Problem: determine the biaxial strain in the (001) plane that gives BeTe (zinc blende) a band gap of 1.959 eV ± 0.010 eV. Method: PBE, as run in Elk. Structural relaxation preceded the calculations and was done with PBEsol. For this question, the available settings are 0, +0.75, +1.5 and +2.25 % only.

The first run, at +2.25 %, gives 1.716 eV. An extreme setting was used first, and the value it produced is below the target. Because no setting lies further out, the search proceeds inward to +0.75 %, which gives 1.875 eV.

A linear estimate gives about -0.04 %. The next run uses the nearest available setting, 0 %, and yields 1.962 eV. Since this value is within the tolerance, no further run is needed. In total, the search took three runs.

In order of execution, the runs described above are as follows.

| strain (%) | band gap (eV) |
|---|---|
| 2.25 | 1.716 |
| 0.75 | 1.875 |
| 0 | 1.962 |